## Choice of pressure for a target change in volume per atom of Mo2TeSe2S (P3m1)

The change in volume per atom of Mo2TeSe2S (P3m1) should reach -9.8 %, within 0.3 %. The pressure needed for this is found by PBE+D3(BJ) calculations in the unnamed code. Only the settings 2, 4, 6 and 8 GPa are accessible to the calculations.

We start at 6 GPa and obtain -8.1 %. This lies above the target. To find the direction, a second run is made at 8 GPa, which gives -9.9 %. This satisfies the target within tolerance, and the search ends.